Which of 11 point defects in crystals that contain zinc has a gap between filled and empty levels of 1.65 eV, within 0.09 eV? We calculate the gap between filled and empty levels with HSE06 in the unnamed plane-wave code, one candidate at a time. The table below lists the distance to the site's neighbours for every candidate, taken from earlier calculations.

| candidate | crystal structure | defect | mean distance to neighbours (Å) |
|---|---|---|---|
| ZnGeO3 | Pnma | P-doped, cell of 40 atoms | 2.28 |
| ZnSe | wurtzite | Si-doped, cell of 36 atoms | 2.64 |
| ZnWO4 | P2/c | Mo-doped, cell of 24 atoms | 1.94 |
| ZnSnAs2 | I-42d | Pb-doped, cell of 32 atoms | 2.69 |
| ZnIn2SnAs4 | I-42m | Te-doped, cell of 32 atoms | 2.84 |
| ZnCdSi2P4 | I-4 | Hg-doped, cell of 40 atoms | 2.52 |
| ZnCu2GeSe4 | I-42m | As-doped, cell of 32 atoms | 2.40 |
| ZnGeP2 | I-42d | Ga-doped, cell of 40 atoms | 2.38 |
| ZnSnP2 | I-42d | 10% Te | 2.81 |
| ZnAl2O4 | spinel | As-doped, cell of 28 atoms | 2.12 |
| ZnAg2GeTe4 | I-4 | Ga-doped, cell of 32 atoms | 2.63 |

The choice of the next candidate follows a trend seen in earlier results for point defects in crystals that contain zinc: a larger distance to the site's neighbours mostly comes with a smaller gap between filled and empty levels. The search starts with As-doped ZnAl2O4. Its gap between filled and empty levels is 1.84 eV. We are above the target and move to P-doped ZnGeO3, whose distance to the site's neighbours of 2.28 Å is larger. This gives 1.69 eV. The result meets the target of 1.65 eV, so this crystal is the one sought.